Comparing crystals that contain copper against a target maximum zone-centre phonon frequency without LO shift

The question is which of 12 crystals that contain copper has a maximum zone-centre phonon frequency without LO shift of 336 cm⁻¹, within 7 cm⁻¹. To answer it, the maximum zone-centre phonon frequency without LO shift is calculated with PET-OMat-S in UPET, one candidate after the other.

The table below lists the mean atomic mass of each candidate, which is already known.

| candidate | mean atomic mass (u) |
|---|---|
| ZnNiCuPt (Pmm2) | 96 |
| CoCu5 (R-3m) | 63 |
| Al3NiCuRh (P4mm) | 51 |
| CuW (P4/nmm) | 124 |
| MgCu4SeS4 (R3m) | 49 |
| Ni3Cu3Si2 (Pmm2) | 53 |
| Al7Co2Cu3Ru2 (P4mm) | 50 |
| MnCoCu5Pd (Pmm2) | 67 |
| CuAuI2 (R3m) | 129 |
| Al2NiCu4 (R3m) | 52 |
| NiCuRh (Fmm2) | 75 |
| InCuAuBi (P3m1) | 146 |

Within crystals that contain copper, those with a higher mean atomic mass have mostly shown a lower maximum zone-centre phonon frequency without LO shift in earlier results, and this guides the search. For CoCu5, the first candidate, the calculated maximum zone-centre phonon frequency without LO shift is 257 cm⁻¹. This is too low, so a crystal with a lower mean atomic mass is tried next: MgCu4SeS4, whose mean atomic mass is 49 u. It gives 367 cm⁻¹. A linear estimate from the last two results places the target near a mean atomic mass of 53 u. The closest remaining candidate is Ni3Cu3Si2 (53 u), which yields 332 cm⁻¹. The result is close enough to 336 cm⁻¹, so this crystal is the one the search was looking for.